# Point defects in crystals that contain zirconium: selection by change in volume per atom

The aim was to find which of 10 point defects in crystals that contain zirconium had a change in volume per atom of -0.87 %, within 0.10 %. The change in volume per atom was calculated with PBE+D3(BJ) in VASP 6.6.1 for one candidate at a time.

For each candidate, the distance to the site's neighbours obtained in earlier calculations is listed in the table that follows.

```
candidate   crystal structure                                                                 defect  mean distance to neighbours (Å)
ZrGeSeS3                 P3m1                                                                16.7% P                             2.62
ZrS2                CdI2 type                                              P-doped, cell of 27 atoms                             2.58
ZrSe2               CdI2 type  Sb-doped, +0.75% biaxial strain in the (0001) plane, cell of 27 atoms                             2.91
Zr2HfSe6                 C2/m                                             Ta-doped, cell of 36 atoms                             2.60
ZrSnS4                   P3m1                                              N-doped, cell of 36 atoms                             2.20
ZrHfTiSe6                P3m1                                                               16.7% Br                             2.75
ZrSnSe4                  P2/m                                             Nb-doped, cell of 24 atoms                             2.60
ZrTi2SnS8                C2/m                                                               12.5% Cl                             2.68
ZrBr3                P6_3/mcm                                             Hf-doped, cell of 24 atoms                             2.66
ZrHf2TaSe8               P2/m                                             La-doped, cell of 24 atoms                             2.86
```

For point defects in crystals that contain zirconium, previous results indicated that the distance to the site's neighbours and the change in volume per atom mostly rose together, those with a larger distance to the site's neighbours having a larger change in volume per atom. This informed the selection.

The search began with La-doped ZrHf2TaSe8, which gave a change in volume per atom of 3.85 %. To lower the result, a candidate with a smaller distance to the site's neighbours was selected, namely N-doped ZrSnS4 (2.20 Å). It gave -0.91 %. With this result the search was complete, as the crystal met the target.